This entry records a search among 12 crystals of space group Fm-3m for a maximum zone-centre phonon frequency without LO shift of 390.73 cm⁻¹, within 20.00 cm⁻¹. I run PBEsol in GPAW for one candidate at a time.

From earlier calculations I already have the bulk modulus for every candidate, listed below.

```
candidate,bulk modulus (GPa)
Na3Bi,20.62
K2NaAlF6,50.28
TaNb3,188.33
K3Bi,13.50
GaFe3,201.11
Cs2SnBr6,11.12
Ba2ZnTeO6,132.06
Ba2HgTeO6,120.23
K2CuAsCl6,39.98
Li3Ga,28.21
Li3As,40.67
K3Sb,14.15
```

I rely on a trend seen in earlier results for crystals of space group Fm-3m: those with a higher bulk modulus mostly have a higher maximum zone-centre phonon frequency without LO shift. I start with K3Bi, which gives 111.91 cm⁻¹. Too low, so I move to a higher bulk modulus and pick Ba2HgTeO6 (120.23 GPa). The result is 694.09 cm⁻¹. Drawing a straight line through the two most recent results, the target corresponds to a bulk modulus of roughly 64.62 GPa. Of the candidates left, K2NaAlF6 (50.28 GPa) is nearest, and its result is 587.67 cm⁻¹. The result is too high. Next is K3Sb, whose bulk modulus is lower at 14.15 GPa, and it gives 117.23 cm⁻¹. The last two results define a straight line that reaches the target at a bulk modulus of about 35.15 GPa. Of the candidates not yet calculated, K2CuAsCl6 (39.98 GPa) is closest, and its result is 289.20 cm⁻¹. Going by a straight line through the last two results, the target lies near a bulk modulus of 55.23 GPa. The closest remaining candidate is Li3As, at 40.67 GPa, which gives 383.79 cm⁻¹. I stopped here, since this crystal fits the target of 390.73 cm⁻¹.